The task is to find the biaxial strain in the (001) plane that gives Sr3NbRu2O9 (Cmmm) a maximum atomic spin moment of 0.97 μB, to within 0.01 μB. The runs use revPBE in SIESTA. All structures were taken after a relaxation with PBE. Calculations are available only at the following settings: -2, -1, 0, +1 and +2 %.

A first calculation at -1 % yields 1.05 μB.

The result exceeds the target. A second run at +1 %, needed to find the direction, yields 0.97 μB. That falls within the tolerance, which ends the search. It took two runs in total.